**Finding a crystal with a chosen density among crystals of the NiAs type**

Which of 11 crystals of the NiAs type has a density of 3.1 g/cm³, within 0.3 g/cm³? To find out, we calculate the density of one candidate after another with PET-OMAD-S in UPET.

For all candidates, the mean atomic mass is known in advance. The values are as follows.

| candidate | mean atomic mass (u) |
|---|---|
| RuSi | 65 |
| TaP | 106 |
| LiI | 67 |
| BaS | 85 |
| AlP | 29 |
| CdTe | 120 |
| BAs | 43 |
| ZrC | 52 |
| LuS | 104 |
| IrPb | 200 |
| PdGe | 90 |

Since earlier results for crystals of the NiAs type show that a higher mean atomic mass mostly goes with a higher density, the mean atomic mass serves as a guide in this search. Starting with RuSi, we obtain a density of 7.7 g/cm³. This is too high, so a crystal with a lower mean atomic mass is next: AlP, whose mean atomic mass is 29 u. It gives 3.0 g/cm³. This is the crystal that was looked for, so the search ends here.